Finding the pressure that gives TiSnS4 (Imma) a chosen lattice parameter a

The question is at which pressure the lattice parameter a of TiSnS4 (Imma) reaches 6.743 Å. A tolerance of 0.008 Å is allowed. Calculations with PBEsol in GPAW 26.7.0 answer it. The available settings are 0, 1, 2, 3 and 4 GPa. No others can be used.

The first run is at 0 GPa. It gives 6.855 Å. The value so far is too high. We know that pressure usually shortens the lattice parameters. The next setting is therefore 2 GPa. It gives 6.776 Å. A linear estimate puts the target at about 2.8 GPa. The closest setting we can use is 3 GPa. This yields 6.738 Å. The target of 6.743 Å is met within the tolerance. The search stops here.